Question: at which share of Ta replaced by Nb does Ta (bcc) reach a density of states near the Fermi level of 1.339 states/eV per atom, to within 0.004 states/eV per atom? The answer comes from PBE calculations run in VASP 6.6.1. Runs exist for 0, 25, 50 and 75 % and for no other settings.

Starting at 0 %, we get 1.311 states/eV per atom. At the end of the range, the first run gave a value that is too low. That leaves settings on one side only. Next is 50 %, which gives 1.373 states/eV per atom. From the last two runs, a linear estimate gives roughly 23 %. The next run is at 25 %, the nearest available, and gives 1.341 states/eV per atom. It is within the tolerance, so the search is done after three runs.